The target was a defect formation energy of 2.44 eV, within 0.30 eV, among 15 aluminium vacancies. Each candidate was calculated separately with PBEsol in VASP.

Earlier calculations had already given the outward shift of the neighbours of every candidate. These values were as follows.

| candidate | crystal structure | defect | mean outward shift of neighbours (Å) |
|---|---|---|---|
| Ti3TaAl8 | Cm | Al vacancy (site 1 of 5), cell of 23 atoms | -0.02 |
| Sc2AlN3 | P-3m1 | Al vacancy, cell of 23 atoms | 0.12 |
| Ti4AlGeC2 | P-6m2 | Al vacancy, cell of 31 atoms | 0.00 |
| AlN | zinc blende | Al vacancy, cell of 31 atoms | 0.21 |
| Al5GaP6 | P3m1 | Al vacancy (site 5 of 5), cell of 35 atoms | -0.18 |
| Al4FeHgS8 | F-43m | Al vacancy, cell of 27 atoms | 0.05 |
| Al3InC3 | P-6m2 | Al vacancy (4-fold site), cell of 27 atoms | 0.84 |
| Al3BN4 | P-42m | Al vacancy (site 2 of 2), +2.4% biaxial strain in the (001) plane, cell of 31 atoms | 0.19 |
| Ga3AlN4 | P-43m | Al vacancy, cell of 31 atoms | 0.23 |
| Al4Sb3P | P-42m | Al vacancy, −1% biaxial strain in the (001) plane, cell of 31 atoms | -0.30 |
| AlPt3 | I4/mcm | Al vacancy, cell of 31 atoms | -0.02 |
| Al6AsP5 | Pm | Al vacancy (site 2 of 6), cell of 23 atoms | -0.01 |
| Al6PN5 | P3m1 | Al vacancy (site 1 of 6), cell of 35 atoms | 0.39 |
| Al7Te10 | R32 | Al vacancy (site 1 of 3), cell of 33 atoms | -0.18 |
| Al2In2AsP3 | Pm | Al vacancy (next to 1 As and 3 P), cell of 31 atoms | -0.56 |

Since earlier results for aluminium vacancies had mostly paired a larger outward shift of the neighbours with a higher defect formation energy, this relation was used to pick the next candidate.

The Al vacancy in AlN was calculated first and gave 6.48 eV. The result exceeded the target, and the Al vacancy in Al4Sb3P, whose outward shift of the neighbours was -0.30 Å, was chosen for its smaller outward shift of the neighbours. It gave 2.50 eV. The search ended with the Al vacancy in Al4Sb3P, whose result of 2.50 eV met the target. In total, two runs were made.